The pressure at which GaInTeSe (P-6m2) reaches a target maximum zone-centre phonon frequency without LO shift

For GaInTeSe (P-6m2), we search for the pressure that brings the maximum zone-centre phonon frequency without LO shift to 289.24 cm⁻¹. A result within 0.90 cm⁻¹ counts as a match. The method is PBE+D3(BJ), and the program is GPAW 26.7.0. The runs are limited to 0, 1, 2 and 4 GPa.

We begin with a run at 0 GPa. It gives 276.06 cm⁻¹. The search started at one end of the range, and the result was too low. That leaves only the settings on one side. I chose 2 GPa for the next run. The result was 288.70 cm⁻¹. This is within the tolerance, and the search is finished.